Using rigid-ion Morse in LAMMPS, we look for the biaxial strain in the (001) plane at which the in-plane stress of Si2GeO6 (C222) equals −2.08 GPa to within 0.20 GPa. For this question the available settings are -1.6, -0.8, +0.8 and +1.6 %. Intermediate values cannot be run.

The search begins at −0.8 %, with a result of −1.06 GPa.

The result so far is too high, and more stretching needs more tensile stress. On that basis the search continues with −1.6 %, which returns −2.14 GPa.

This is within the tolerance, so the search ends here.

For reference, interpolating between runs gives about −1.556 % as the setting for exactly −2.08 GPa.